The share of Mo replaced by W needed for a set volume per atom of TaMo3CN3 (P3m1)

For TaMo3CN3 (P3m1), find the share of Mo replaced by W that gives a volume per atom of 10.50 Å³, within 0.01 Å³. Method PBE, program unnamed. Only 0, 33.3, 66.7 and 100 % are available as settings.

First run at 0 %: 10.39 Å³.

With the first run at an end of the range and its value too low, only one direction is left. Running 33.3 % gives 10.44 Å³.

The last two points, joined by a straight line, give about 73 %. Closest available is 66.7 %, giving 10.47 Å³.

Still short of the target. Continuing to 100 % gives 10.50 Å³.

The target of 10.50 Å³ is met within tolerance, so the search stops here.